This section describes a search for the pressure that brings the minimum direct gap of KNaO (half-Heusler) to 2.4 eV, with a tolerance of 0.1 eV. All runs use PBE in Quantum ESPRESSO 7.5. Calculations can be performed only at 0, 5, 10, 15 and 20 GPa.

At 0 GPa, a value of 1.9 eV is obtained in the first run.

With the first run made at a limit of the range and its value too low, settings on only one side are left for consideration. 10 GPa is selected next. The result is 2.8 eV.

The last two runs are joined by a straight line, which meets the target at roughly 5.6 GPa. A run at 5 GPa, the nearest available setting, yields 2.4 eV.

The target is thereby met within the tolerance, so no further runs are made.

A complete record of the runs is given in the following table, ordered as they were performed.

| pressure (GPa) | minimum direct gap (eV) |
|---|---|
| 0 | 1.9 |
| 10 | 2.8 |
| 5 | 2.4 |